Which strain along [001] under uniaxial stress gives HfSi2SnO8 (I-4m2) a minimum direct gap of 2.930 eV within 0.005 eV? Calculations with PBEsol in VASP answer this. Only -1.5, -1, -0.5 and 0 % can be used as settings for the runs.

Starting from -1.5 % gives 2.963 eV.
Since the first run, at the extreme setting, came out too high, the search can only move in one direction. -0.5 % comes next and gives 2.899 eV.
A straight line through the last two runs reaches the target at about -0.98 %. The nearest available setting is -1 %, which gives 2.932 eV.
This meets the target within the tolerance, which ends the search.

All runs described above are listed below in the order they were made.

```
strain (%)  minimum direct gap (eV)
-1.5                          2.963
-0.5                          2.899
-1                            2.932
```